The band gap of crystals of three elements: a targeted screening

Which of 13 crystals of three elements has a band gap of 4.831 eV, within 0.200 eV? We calculate the band gap one candidate at a time with mBJ in VASP. All structures had previously been relaxed with HSE06, a different method from the one used for the properties.

The mean atomic mass is already known for every candidate and is listed in the table below.

| candidate | structure | mean atomic mass (u) |
|---|---|---|
| Cu2GeS3 | Cc | 49 |
| AlCuS2 | I-42d | 39 |
| SrWO4 | I4_1/a | 56 |
| ZrTiO4 | I-4m2 | 34 |
| MgGeP2 | I-42d | 40 |
| ZrSnO4 | I-4m2 | 46 |
| ZnSiN2 | Pna2_1 | 30 |
| SiGe5N8 | Pm | 36 |
| MgCN2 | I-42d | 16 |
| LaInO3 | cubic perovskite | 60 |
| Pb2TeSe | P4/mmm | 155 |
| MgSiO3 | R-3 | 20 |
| Li2MoO4 | spinel | 25 |

Previous results for crystals of three elements suggest that their band gap mostly falls as the mean atomic mass rises, being smaller where the mean atomic mass is higher. This relation guided which candidates were tried. The first candidate is ZrTiO4, whose band gap comes out as 3.192 eV. To raise the result, we choose a crystal with a lower mean atomic mass, MgCN2 at 16 u, which gives 6.204 eV. A linear estimate from the last two results places the target near a mean atomic mass of 24 u, so we take Li2MoO4, the closest remaining candidate at 25 u, which yields 4.770 eV. Since this result lies within the tolerance, the crystal is the one sought, and no further candidates were needed.